## Screening crystals of space group P3m1 by volume per atom

Among 12 crystals of space group P3m1, we search for a volume per atom of 13.16 Å³, with a tolerance of 0.40 Å³. The volume per atom is calculated for one candidate after another, with r2SCAN+D3(BJ) in VASP.

The table below gives the known mean atomic mass of every candidate.

| candidate | mean atomic mass (u) |
|---|---|
| Al3B3As2N4 | 26.60 |
| ZnHgAsI | 116.95 |
| Hf4Te3Se3S2 | 116.48 |
| Al2GaP3 | 36.10 |
| TiWTeS3 | 75.91 |
| Hg2SnPbO5 | 89.68 |
| NbRe3Se3S5 | 87.40 |
| ReMoTe2Se2 | 115.88 |
| VGe2Sb | 79.49 |
| TaMoSe2S2 | 83.16 |
| Ga5SbTe7Se2 | 101.43 |
| GaIn2AsP2 | 72.71 |

Earlier results for crystals of space group P3m1 show a trend. Those with a higher mean atomic mass mostly have a larger volume per atom. I used this to choose the next candidate. For ZnHgAsI, the first candidate, we get 29.09 Å³. The value is too high, so the next crystal needs a lower mean atomic mass. We try Al3B3As2N4 (26.60 u) and get 12.96 Å³. This is within the tolerance. So this crystal is the one, found after two runs.